Question: what pressure gives YAgSeO (R3m) a band gap of 0.509 eV, within 0.030 eV? The runs below use PBE as implemented in Quantum ESPRESSO 7.5. Structures had been relaxed with PBEsol prior to these runs. I can run calculations only at the following settings: 0, 4, 8, 12 and 16 GPa.

Run one, at 4 GPa: 0.352 eV. The value falls short of the target. With only one run I cannot tell which way to go, so I try 12 GPa, which gives 0.667 eV. From a straight line through the last two points, the target lies at roughly 8.0 GPa. I use 8 GPa and get 0.515 eV. This meets the target within the tolerance, which ends the search after three runs.